For Al4PN3 (Pm), find the share of Al replaced by Ga at which the mean nearest-neighbour distance comes to 1.9571 Å within 0.0030 Å. Each run is a calculation with r2SCAN in VASP. Results can be obtained for 0, 25, 50, 75 and 100 %, and for no other settings.

To begin, 75 % is tried, giving 1.9775 Å. One run cannot tell which way lowers the value, so the next is at 50 %. It gives 1.9674 Å. From the last two runs, a linear estimate gives about 25 %. Of the settings available, 25 % is nearest: 1.9567 Å. Since this lies within the tolerance of the target value, no further runs are needed.